# Finding the share of Zr replaced by Hf at which ZrN (rock salt) reaches a target longitudinal speed of sound

To find the share of Zr replaced by Hf that gives ZrN (rock salt) a longitudinal speed of sound of 6.1 km/s (within 0.1 km/s), I ran a series of PBEsol calculations in Quantum ESPRESSO. Only the following settings can be run: 0, 25, 50, 75 and 100 %.

A first run at 50 % comes out at 6.8 km/s. That is too high, and from one run alone it is not clear which way to go, so a second run is made at 25 %. It gives 7.4 km/s. A linear estimate based on the last two runs suggests 79 %. The closest setting is 75 %, and the calculation there gives 6.4 km/s. The linear estimate from the last two runs is about 90 %. The nearest setting I can use is 100 %, and it gives 6.1 km/s. That falls within the tolerance around the target, which ends the search.

Here are all the runs described above, in the order they were made:

```
share replaced (%)	longitudinal speed of sound (km/s)
50	6.8
25	7.4
75	6.4
100	6.1
```